# Finding the biaxial strain in the (0001) plane that gives B2PN (R3m) a target mean nearest-neighbour distance

Goal: a mean nearest-neighbour distance of 1.7049 Å (tolerance 0.0010 Å) for B2PN (R3m), by adjusting the biaxial strain in the (0001) plane. Method: PBE in VASP. The available settings are limited to -1.5, -0.75, 0, +0.75 and +1.5 %, and I have no runs at any other value.

The first run, at 0 %, gave 1.6942 Å. The value so far is too low. Since stretching a crystal usually moves its atoms apart, I moved to +1.5 %, which gave 1.7048 Å. The result lies within the tolerance of the target, so no further runs are needed.